Which of 12 crystals of space group R3m has a minimum direct gap of 0.25 eV, within 0.05 eV? The minimum direct gap is calculated for one candidate at a time, with r2SCAN+rVV10 in the unnamed plane-wave code. The mean atomic mass is already known for each candidate and is listed below.

| candidate | mean atomic mass (u) |
|---|---|
| SiPbAs2 | 96.28 |
| Al3GaInSb5 | 87.43 |
| MoSe2 | 84.63 |
| Al3GaInP5 | 42.04 |
| Ga3B2P5 | 38.57 |
| Cd3Hg2Te5 | 137.64 |
| Y3GaInN5 | 52.13 |
| InGaZnO4 | 44.85 |
| Al3GaInAs5 | 64.01 |
| AlGaSbAs | 73.35 |
| Si3Ge | 39.22 |
| BP | 20.89 |

Since earlier results for crystals of space group R3m show that a higher mean atomic mass mostly comes with a smaller minimum direct gap, the candidates are chosen with this in mind.

1. For InGaZnO4, taken first, the result is 1.74 eV.
2. This is too high, so a crystal with a higher mean atomic mass is chosen next: Cd3Hg2Te5, with a mean atomic mass of 137.64 u. It gives 0.27 eV.

The result falls within the tolerance, and the search among the crystals stops here after two runs.